## Searching among films with (110) faces for a wanted electron affinity

The task is to find, among 10 films with (110) faces, a crystal with an electron affinity of 2.9 eV, give or take 0.1 eV. Calculations with rSCAN, carried out in GPAW, are made for one candidate after another. Before these calculations, the crystal structures had been relaxed with a different method, namely PBE.

Before the search begins, it helps to recall the band gap of each candidate, which earlier calculations have already provided. These values are given in the following table.

```
candidate        crystal structure                     film  band gap (eV)
Li2Zn3InN3(110)                  –  10 Å, In at the surface            1.1
ZnTe(110)              zinc blende                   10.9 Å            2.1
GaSb(110)                        –  13 Å, Sb at the surface            0.6
BP(110)                zinc blende                   11.3 Å            0.5
SiC(110)               zinc blende          9.3 Å, H-capped            2.4
AlSb(110)              zinc blende                   17.6 Å            0.9
LiZnN(110)                       –  10 Å, Li at the surface            0.8
Ga3Sb2As(110)                    –  13 Å, As at the surface            0.6
GaCuSe2(110)                 I-42d                   10.1 Å            1.2
GaAs(110)              zinc blende                   10.2 Å            1.1
```

For films with (110) faces, earlier results suggest that the band gap and the electron affinity tend to move in opposite directions: a larger band gap mostly comes with a smaller electron affinity. This guides the choice of candidates. For the first candidate, Li2Zn3InN3(110), the electron affinity is found to be 3.3 eV. Being above the target, the result points toward a larger band gap, so we calculate GaCuSe2(110) (1.2 eV) and find 4.3 eV. The result for GaCuSe2(110) moved away from the target, against the rule of thumb, so the band gap is clearly not all that counts. The search continues nonetheless. Since the value lies above the target, we turn to a crystal with a larger band gap, namely SiC(110) with 2.4 eV, and obtain 2.9 eV. Because this result meets the target of 2.9 eV within the tolerance, this crystal is the one the search was after.